Finding the pressure that gives AlB2N3 (Cm) a chosen mean nearest-neighbour distance

The pressure is varied until the mean nearest-neighbour distance of AlB2N3 (Cm), calculated with rev-vdW-DF2 in VASP, lies within 0.0008 Å of 1.5053 Å. The choice is limited to 0, 3, 6 and 12 GPa, since runs are possible only there.

The search starts at 0 GPa, which gives 1.5208 Å. 3 GPa comes next and gives 1.5166 Å. It was chosen because the value so far is too high and pressure usually brings the atoms closer together. The last two runs, joined by a straight line, point to about 11.1 GPa. At 12 GPa, the nearest available setting, the value is 1.5056 Å. This meets the target of 1.5053 Å within the tolerance after three runs.